The question is which of 11 crystals that contain zinc has a density of 4.25 g/cm³, to within 0.10 g/cm³. Candidates are calculated one after the other with PET-MAD-S 1.6 in UPET 0.3.1.

For each candidate the mean atomic mass is known in advance, as listed below.

```
candidate          mean atomic mass (u)
Zn2SeS (P4/nmm)                      60
Zn4Te2SeS (P3m1)                     78
Zn2CdHg3Te6 (P1)                    134
ZnWO4 (P2/c)                         52
BaZnGeSb2 (P-6m2)                   104
ZnInCdPt (P4mm)                     122
ZnAl2O4 (I4/mmm)                     26
ZnSnSb2 (I-42d)                     107
V2ZnO6 (C2/m)                        29
ZnIn2Se4 (Aem2)                      87
Zn3CdTe4 (P3m1)                     102
```

For crystals that contain zinc, those with a higher mean atomic mass have mostly shown a higher density in earlier results. The choice of the next candidate follows this pattern.

1. The first candidate is Zn4Te2SeS. Its density comes out as 5.26 g/cm³.
2. Since the result is too high, a candidate with a lower mean atomic mass is chosen. Zn2SeS has a mean atomic mass of 60 u and gives 5.73 g/cm³.
3. The result for Zn2SeS moved away from the target, against the rule of thumb. The mean atomic mass is therefore not all that counts. The search goes on. Since the result is too high, a candidate with a lower mean atomic mass is chosen. V2ZnO6 has a mean atomic mass of 29 u and gives 4.42 g/cm³.
4. The result is above the target. Moving to a lower mean atomic mass leads to ZnAl2O4, whose mean atomic mass is 26 u. The calculation gives 4.19 g/cm³.

With 4.19 g/cm³, ZnAl2O4 meets the target. The search ended after four runs.